Runs with PBE in VASP 6.6.1 are used to locate the strain along [010] under uniaxial stress at which the maximum zone-centre phonon frequency without LO shift of Si2PbC3 (Imm2) equals 795 cm⁻¹, within 2 cm⁻¹. Only the following settings are open for runs: 0, +0.8, +1.6 and +2.4 %.

Run 1, at 0 %, gives 825 cm⁻¹. The starting setting was the end of the available range, and its value was too high. The search can move in one direction only. Next: +0.8 %, giving 810 cm⁻¹. A straight line through the last two runs reaches the target at about +1.60 %. Nearest available setting +1.6 %: 795 cm⁻¹. The target was 795 cm⁻¹, and this result is within tolerance. Done.